Looking for a band gap of 5.415 eV within 0.200 eV among 13 crystals of 5 elements, calculating one candidate at a time with r2SCAN0 in VASP. The structures used here were relaxed with PBE first. The mean atomic mass of each candidate is already known:

| candidate | structure | mean atomic mass (u) |
|---|---|---|
| SiGe3C2S2O2 | P1 | 36.61 |
| BaZnBO3F | P-6 | 40.07 |
| Li3AlMo2As2O14 | P-1 | 27.89 |
| BaSrHfTiO6 | Cm | 54.73 |
| SiGeCSO | Cc | 32.16 |
| Na2NiH4Se2O10 | P-1 | 22.45 |
| ScBiSb2Te3Se3 | Pm | 111.72 |
| Li3ScMo2As2O14 | P-1 | 28.70 |
| YScAlBiO6 | R3 | 46.58 |
| BaMgBO3F | P-6 | 34.21 |
| YScAlInN4 | P2/m | 41.46 |
| Cs2AgAuI3Cl3 | Fmm2 | 105.77 |
| LuScAlBiO6 | R3 | 55.19 |

In earlier results for crystals of 5 elements, those with a higher mean atomic mass mostly showed a smaller band gap. So we lean on the mean atomic mass when choosing.

The first run is YScAlInN4, giving 3.686 eV.

That falls short. Trying a lower mean atomic mass with Na2NiH4Se2O10 (22.45 u) gives 6.071 eV.

A straight line through the last two results puts the target at a mean atomic mass of about 27.68 u. Of those left, Li3AlMo2As2O14 (27.89 u) is closest, and it gives 5.399 eV.

So this crystal is the one the search was after. Done after three runs.